### Search across magnesium interstitials for a given defect formation energy

Which of the 11 magnesium interstitials has a defect formation energy of 1.2 eV, to within 0.1 eV? The defect formation energy is calculated for one candidate at a time with MACE-MPA-0 in MACE 0.3.16.

The candidates and their maximum shift of a host atom, as found in earlier calculations, are as follows.

| candidate | crystal structure | defect | max. shift of a host atom (Å) |
|---|---|---|---|
| MgZn2SeS2 | P3m1 | Mg interstitial, cell of 25 atoms | 2.6 |
| MgO | P4_2/mnm | Mg interstitial, cell of 33 atoms | 0.5 |
| MgCdTe2 | P3m1 | Mg interstitial, cell of 37 atoms | 2.9 |
| MgZnSe2 | P3m1 | Mg interstitial, cell of 37 atoms | 0.3 |
| MgS | wurtzite | Mg interstitial, +1.6% biaxial strain in the (0001) plane, cell of 37 atoms | 0.3 |
| MgZnO2 | P3m1 | Mg interstitial, cell of 37 atoms | 0.7 |
| Mg2SeS | F-43m | Mg interstitial, cell of 33 atoms | 0.2 |
| MgZn2CdO4 | P3m1 | Mg interstitial, cell of 33 atoms | 1.2 |
| MgZn3O4 | P3m1 | Mg interstitial, cell of 33 atoms | 0.4 |
| MgSi2 | R-3m | Mg interstitial, cell of 49 atoms | 0.6 |
| Mg3SeS2 | I-4m2 | Mg interstitial, cell of 31 atoms | 0.2 |

For magnesium interstitials, earlier calculations indicate that a lower defect formation energy mostly accompanies a larger maximum shift of a host atom. The candidates are ranked accordingly.

1. First, the Mg interstitial in MgO is calculated, giving 2.1 eV.
2. As the value exceeds the target, a crystal with a larger maximum shift of a host atom is chosen next. This is the Mg interstitial in MgZn2CdO4, at 1.2 Å, and the result is -0.5 eV.
3. From the last two results, a linear estimate places the target at about 0.7 Å in maximum shift of a host atom. Among those left, the Mg interstitial in MgZnO2 is nearest, with 0.7 Å, and returns 1.2 eV.

That matches the target within the tolerance, and the search stops.